**Finding the share of In replaced by Al that gives In2TeSe (single layer) the wanted lattice parameter a**

Using r2SCAN in VASP, I vary the share of In replaced by Al until the lattice parameter a of In2TeSe (single layer) is 4.1945 Å to within 0.0100 Å. My runs have to be done at one of 0, 33.3, 66.7, 83.3 and 100 %.

Run 1 at 100 %: 3.9347 Å. My starting point was already at the end of the range, and the result there was too low. That leaves only one direction to go, so the next run was 66.7 %, which gave 4.0008 Å. The last step went the right way but not far enough, so I went further, to 33.3 %. It gives 4.1052 Å. The linear estimate from the last two runs is about 5 %. I used 0 %, the closest setting, and got 4.1930 Å. That matches 4.1945 Å within tolerance. Done.